Calculations with PW91 in FLEUR MaX-R8.1 are used to search 8 films that contain manganese for one with a maximum atomic spin moment of 4.0 μB, within 0.1 μB. Only one candidate is calculated at a time. The calculations were performed on structures previously relaxed with PBEsol.

For each candidate, the density of states near the Fermi level has been calculated previously. These values are collected in the table.

```
candidate       crystal structure                     film  DOS within 0.2 eV of the Fermi level (states/eV per atom)
MnFe2(0001)             CdI2 type                    6.0 Å                                                      1.745
Mn3CuAs2(100)                   –   7 Å, Cu at the surface                                                      0.668
MnAlGe(001)                P4/nmm                   17.5 Å                                                      0.467
MnSe(001)                       –   8 Å, Mn at the surface                                                      0.381
Mn2Fe3Co5(010)                  –  10 Å, Mn at the surface                                                      0.975
Mn3FeAs2(100)                   –   7 Å, Fe at the surface                                                      0.808
MnZn2Se3(001)                   –   8 Å, Zn at the surface                                                      0.370
Mn2As(100)                      –   7 Å, Mn at the surface                                                      0.714
```

Earlier results for films that contain manganese show that those with a higher density of states near the Fermi level mostly have a smaller maximum atomic spin moment. This is used to guide the choice of the next candidate.

The first candidate chosen is Mn2Fe3Co5(010). Its maximum atomic spin moment is calculated as 3.2 μB.

As the result is too low, Mn2As(100) is taken next, its density of states near the Fermi level of 0.714 states/eV per atom being lower. The calculation gives 2.9 μB.

The result for Mn2As(100) has moved away from the target, contrary to the rule of thumb, so the density of states near the Fermi level is evidently not all that matters. The search is nevertheless continued. Since the result falls short of the target, the next candidate should have a lower density of states near the Fermi level. MnZn2Se3(001) is chosen (0.370 states/eV per atom), and 4.0 μB is obtained.

The search is concluded here, as this crystal gives the required value.